This record asks which of 11 crystals that contain selenium has a minimum direct gap of 0.899 eV, to within 0.090 eV. The minimum direct gap is calculated for one candidate at a time with SCAN in VASP. The calculations use structures previously relaxed with a different method, PBE.

Known values of mean atomic mass for all candidates:

```
candidate,mean atomic mass (u)
Ge3Se2O4 (C2),48.87
Cd4TeSe3 (P-43m),101.77
TaNbSe5 (Cm),95.53
ZrPbSe3 (P4mm),107.07
CsAlTeSe (Fmmm),91.62
PbSe (rock salt),143.09
BiSbSe3 (Pmc2_1),113.53
MgSe (P6_3mc),51.64
ZnBeSe2 (I-42d),58.08
Cs2SeBr6 (Fm-3m),91.58
Zn2Cd3HgSe6 (P3m1),95.20
```

Earlier work on crystals that contain selenium suggests that their mean atomic masses and minimum direct gaps mostly move in opposite directions, a higher mean atomic mass going with a smaller minimum direct gap. That guided the selection here. The search begins with CsAlTeSe, whose minimum direct gap comes out at 2.733 eV. To bring the value down, a candidate with a higher mean atomic mass is needed. BiSbSe3, whose mean atomic mass is 113.53 u, gives 0.924 eV. This crystal meets the target within the tolerance, and the search finished after two runs.